The aim is a formation energy of −1.5809 eV/atom, within 0.0900 eV/atom, among 11 crystals of four elements. Each candidate gets its own MACE-MPA-0 calculation in MACE. Already available for every candidate is the mean atomic mass, listed here.

```
candidate    structure  mean atomic mass (u)
Mg2TiSnO6         Pmm2                 31.12
Ga2In3Sb4As        R3m                104.59
Ge2Sn2TeO         P4mm                 87.71
Cd4Te2SeS          R3m                101.98
MgSc4P4O         P-43m                 34.40
Ti4VCN4           Immm                 31.04
Co3PtSi3Ge          R3                 66.10
GaInAsP         Pmn2_1                 72.61
CoPt2RuSi8        P4mm                 64.57
CaRu2AsP          I4mm                 69.62
BaCaHf2O6       P4/mmm                 63.04
```

Previous data on crystals of four elements link a higher mean atomic mass to a higher formation energy in most cases, and that steers which candidate comes next.

Starting with CoPt2RuSi8, the result is −0.3964 eV/atom.

With the value too high, MgSc4P4O comes next for its lower mean atomic mass of 34.40 u, and it gives −1.1813 eV/atom.

Above target, so the next pick is Ti4VCN4, whose mean atomic mass, 31.04 u, is lower. Result: −1.5214 eV/atom.

This is the crystal we were looking for, so the search stops here.